The question is at which share of Bi replaced by Sb the formation energy of Bi6Te5Se (P3m1) reaches -0.157 eV/atom, within 0.005 eV/atom. Calculations with PBE+D3(BJ) in ABINIT answer it. Calculations are available only at 0, 16.7, 66.7, 83.3 and 100 %, so the answer must be chosen from these settings.

The first run, at 83.3 %, gives -0.135 eV/atom.

The value is too high so far, and the direction of change is not yet known, so 66.7 % is tried next. The result is -0.157 eV/atom. At 66.7 %, the result of -0.157 eV/atom is close enough to -0.157 eV/atom. In total the search took two runs.